InAs (zinc blende): finding the right share of In replaced by Ga for a target lattice parameter a

What share of In replaced by Ga puts the lattice parameter a of InAs (zinc blende) at 6.0915 Å? Within 0.0200 Å is good enough. We try settings one by one with SCAN+rVV10 in VASP. Runs are possible at 0, 25, 50, 75 and 100 %. That's the full list.

We start at 25 %. That gives 5.9627 Å. The value is too low. To see which way it moves, we need a second run. At 0 % it's 6.0779 Å. That is close enough to 6.0915 Å. The search is done after two runs.